Question: which pressure brings the minimum direct gap of ScAl2GaN4 (P-42m) to 3.57 eV, within 0.01 eV? We use PBEsol calculations in Quantum ESPRESSO to find out. Pick the setting from this list: 0, 5, 10 and 15 GPa. Other values cannot be run.

At 0 GPa, the first run gives 3.35 eV. Our first run took an end setting. The value came out too low. So we can only move in one direction. We try 10 GPa and get 3.57 eV. We are close enough to 3.57 eV now, so we stop. In total we made two runs.